Ionisation energy as a selection criterion for films with (100) faces

The aim is to identify which of 11 films with (100) faces has an ionisation energy of 5.91 eV, within 0.10 eV. The ionisation energy is calculated for one candidate at a time, using MS2 in VASP 6.6.1. Prior to these calculations, all structures were relaxed with r2SCAN.

The band gap of each candidate is known from earlier calculations and is listed below.

| candidate | crystal structure | film | band gap (eV) |
|---|---|---|---|
| HfSnO4(100) | Cmmm | 13.5 Å | 1.740 |
| ZrO2(100) | P4_2/mnm | 9.7 Å | 4.248 |
| CaSO4(100) | Cmcm | 10.5 Å | 6.098 |
| MgSb2O6(100) | P4_2/mnm | 7.1 Å | 2.202 |
| BiPO4(100) | Cmcm | 10.5 Å | 3.406 |
| Al2O3(100) | C2/m | 17.4 Å | 4.824 |
| YSc4N5(100) | I4/m | 14.4 Å | 0.550 |
| HfSi4C5(100) | I-4 | 10.6 Å | 0.177 |
| SiO2(100) | P4_12_12 | 5.0 Å | 6.299 |
| PbO2(100) | rutile | 12.5 Å | 0.285 |
| MnSeO3(100) | Pnma | 12.0 Å | 1.688 |

The selection of candidates is guided by earlier results for films with (100) faces, in which a larger band gap mostly goes with a higher ionisation energy. Starting with HfSi4C5(100), the result obtained is 5.07 eV. This is too low, so a crystal with a larger band gap is chosen next: MnSeO3(100), with a band gap of 1.688 eV. It gives 5.64 eV. A straight line through the last two results places the target at a band gap of about 2.404 eV. Of the remaining candidates, MgSb2O6(100) comes closest, at 2.202 eV, and gives 8.39 eV. Fitting a straight line to the last two points gives a band gap of roughly 1.738 eV for the target. Among the candidates left, HfSnO4(100), with 1.740 eV, is closest. Its result is 7.59 eV. After four runs, the workflow stops with no result in the required range. The selection rule, applied to the values computed so far, indicates a band gap between 1.688 eV and 1.740 eV for the wanted crystal. None of the candidates not yet computed lies in this range. The value closest to it is 5.64 eV, obtained for MnSeO3(100).